Calculations with r2SCAN in GPAW are used to find, among 12 crystals of space group I4/mmm, a crystal whose effective hole mass equals 0.36 mₑ to within 0.04 mₑ. Only one candidate is calculated at a time.

Values of band gap from earlier calculations are given below for all candidates.

```
candidate  band gap (eV)
Lu2MgO4            3.922
Li2GeN2            1.427
BaBe2As2           0.352
Ca2ZnAs2           0.540
BaAg2S2            1.317
SrS2               1.897
Li2SiN2            1.139
Ca2ZnP2            0.630
Na3ScI4F2          2.993
Li2CN2             4.047
C                  2.633
Cs3I2Br            4.436
```

The choice of the next candidate was guided by earlier results for crystals of space group I4/mmm, according to which the effective hole mass mostly rises with the band gap.

The calculation for Li2SiN2, chosen as the first candidate, gives 1.31 mₑ. As the value exceeds the target, a candidate with a smaller band gap is chosen, namely BaBe2As2 (0.352 eV), which yields 0.17 mₑ. Assuming a linear relation between the last two points, the target corresponds to a band gap of roughly 0.483 eV. Among the candidates left, Ca2ZnAs2 is closest at 0.540 eV, and it yields 0.38 mₑ. This is within the tolerance of the target, 0.36 mₑ, and this crystal is therefore identified as the one sought. The search ended after three runs.